# A chosen minimum direct gap sought among sheets that contain tin

Target: a minimum direct gap of 0.514 eV within 0.060 eV, among 12 sheets that contain tin. Each candidate is calculated in turn with r2SCAN in VASP. Earlier calculations give the mean nearest-neighbour distance of each candidate:

```
candidate     mean nearest-neighbour distance (Å)
ZrHfSn2S8                                   2.541
Pt2SnTeSe3S2                                2.493
HfSn2Se3S3                                  2.587
CdSnBi4Te8                                  3.016
YSnSbS4                                     2.747
Hf2GeSnO6                                   2.043
SnBiSbS4                                    2.772
ScSnSbS4                                    2.683
HfSnS4                                      2.547
GeSnSe3S                                    2.546
Sn3TeSe5                                    2.737
InSnBiTe4                                   3.046
```

Earlier results for sheets that contain tin show that a larger mean nearest-neighbour distance mostly goes with a smaller minimum direct gap. This guides the choice of candidates.

Candidate 1 is Hf2GeSnO6, with a minimum direct gap of 3.897 eV.

Above the target, so a larger mean nearest-neighbour distance is tried next. CdSnBi4Te8, at 3.016 Å, gives 0.517 eV.

Close enough to 0.514 eV, so this is the crystal sought.